Screening crystals that contain indium for a specified maximum zone-centre phonon frequency without LO shift

Among 13 crystals that contain indium, a crystal is sought with a maximum zone-centre phonon frequency without LO shift of 530.35 cm⁻¹, within a tolerance of 20.00 cm⁻¹. The maximum zone-centre phonon frequency without LO shift of each candidate is calculated in turn with MACE-MPA-0, using MACE.

The bulk modulus of each candidate is known from earlier calculations and is listed below.

```
candidate          bulk modulus (GPa)
AlInO3 (C2/m)                     141
YInS2 (R3m)                        29
In3Rh2 (P-3m1)                     97
KSrIn3P4 (P-43m)                   39
GaInS3 (R32)                       80
Al4In3As3P4 (R3m)                  75
AlIn5PN5 (P3m1)                   109
Mn2In8CuAg (P422)                  53
AlInS3 (R-3c)                      76
InAuO2 (R-3m)                     108
In2AuSb2 (Aea2)                    47
LiIn2Cu3 (P-6m2)                   54
In2Ni (I4/mcm)                     72
```

Among crystals that contain indium, a higher bulk modulus has in earlier results mostly gone together with a higher maximum zone-centre phonon frequency without LO shift. The search draws on this tendency.

1. The first candidate is AlInS3, for which the maximum zone-centre phonon frequency without LO shift comes out as 351.62 cm⁻¹.
2. Since the value falls short of the target, the next candidate should have a higher bulk modulus. The choice falls on InAuO2 (108 GPa), which gives 531.90 cm⁻¹.

The result matches the target of 530.35 cm⁻¹, so this crystal is the one sought.